### Screening crystals that contain hafnium by mean nearest-neighbour distance

The target is a mean nearest-neighbour distance of 2.217 Å, with a tolerance of 0.030 Å, among 12 crystals that contain hafnium. Each candidate is calculated separately with PBE in GPAW.

The following list gives the mean atomic mass of each candidate, known in advance.

\begin{tabular}{lrr}
\hline
candidate & structure & mean atomic mass (u) \\
\hline
Zr3Hf2Se10 & C2/m & 94.69 \\
HfTiSi4 & Amm2 & 56.45 \\
HfGeO4 & I4\_1/a & 52.52 \\
HfVP2 & Imm2 & 72.84 \\
HfSiC2 & P-4m2 & 57.65 \\
HfTaSi4 & F222 & 78.63 \\
HfPdSi & Pnma & 104.33 \\
ZrHfGe2O8 & P2 & 45.25 \\
HfTiSi2 & Pmc2\_1 & 70.63 \\
HfTi2MoN4 & P3m1 & 53.28 \\
HfTi2SnS8 & C222 & 54.12 \\
YHfCoNi & Pmc2\_1 & 96.26 \\
\hline
\end{tabular}

Earlier results for crystals that contain hafnium show that those with a higher mean atomic mass mostly have a larger mean nearest-neighbour distance. That guides the choice of the next candidate.

The first candidate is HfTaSi4, with a mean nearest-neighbour distance of 2.599 Å. The last result lies above the target. Going to a lower mean atomic mass, the choice is HfGeO4 with 52.52 u, giving 1.862 Å. A straight line through the last two results puts the target at a mean atomic mass of about 65.10 u. Of the remaining candidates, HfTiSi2 comes closest with 70.63 u, and it gives 2.542 Å. The straight line through the two most recent results crosses the target at a mean atomic mass of about 61.97 u. HfSiC2, at 57.65 u, is the closest candidate left and gives 2.009 Å. No hit this time. The computed values point to a mean atomic mass between 57.65 u and 70.63 u for the crystal we are after, and no remaining candidate sits in that range. HfSiC2 came closest with 2.009 Å.